The task is to find, among 11 fluorine vacancies, one with a defect formation energy of 6.53 eV, to within 0.07 eV. Each candidate needs its own PBEsol calculation in GPAW 26.7.0.

For each candidate we already know the maximum shift of a host atom from previous calculations, as the table shows.

| candidate | crystal structure | defect | max. shift of a host atom (Å) |
|---|---|---|---|
| K2NiF4 | I4/mmm | F vacancy (next to 1 Ni), cell of 27 atoms | 0.3 |
| Cs2MnF6 | Fm-3m | F vacancy, cell of 35 atoms | 0.2 |
| BaClF | P4/nmm | F vacancy, cell of 23 atoms | 0.0 |
| SrF2 | fluorite | F vacancy, cell of 23 atoms | 0.0 |
| RbKMg2F6 | P4/mmm | F vacancy (site 1 of 3), cell of 29 atoms | 0.0 |
| Mn3NiF8 | P2/m | F vacancy (site 3 of 4), cell of 23 atoms | 0.3 |
| MgCdF4 | Cmmm | F vacancy (4-fold site), +1.5% biaxial strain in the (010) plane, cell of 23 atoms | 0.2 |
| LuYF6 | P2/m | F vacancy (next to 3 F, 2 Lu and 1 Y), cell of 31 atoms | 0.3 |
| RbKAl2F8 | Cmmm | F vacancy (site 3 of 3), cell of 23 atoms | 0.1 |
| K3SiF7 | P4/mbm | F vacancy (3-fold site), cell of 43 atoms | 0.1 |
| CaCrF4 | I4/mcm | F vacancy, cell of 23 atoms | 0.1 |

Past results for fluorine vacancies guide the search. In these crystals a larger maximum shift of a host atom mostly means a lower defect formation energy. The first candidate is the F vacancy in MgCdF4, and its defect formation energy comes out as 5.20 eV. To raise the value, you take the F vacancy in SrF2, with a smaller maximum shift of a host atom (0.0 Å), and obtain 6.54 eV. The value is close enough to 6.53 eV, so this crystal is the answer.